Using PBE in VASP 6.6.1, we searched for the strain along [100] under uniaxial stress at which the mean nearest-neighbour distance of In5As2P3 (I-4m2) came to 2.6094 Å, within 0.0004 Å. Calculations could be done only for the settings -1, -0.5, 0, +0.5 and +1 %, and no values between or beyond these were available.

A first run was made at 0 %. It gave 2.6080 Å. At this point the value was too low. From physics, stretching a crystal usually moves its atoms apart. Following this, +1 % was run next and gave 2.6103 Å.

A straight line through the last two runs reached the target at about +0.61 %. The nearest available setting was +0.5 %, which gave 2.6092 Å. As this was close enough to 2.6094 Å, the search was finished.

The runs were recorded in the table below in the same order as they were made.

```
strain (%)	mean nearest-neighbour distance (Å)
0	2.6080
1	2.6103
0.5	2.6092
```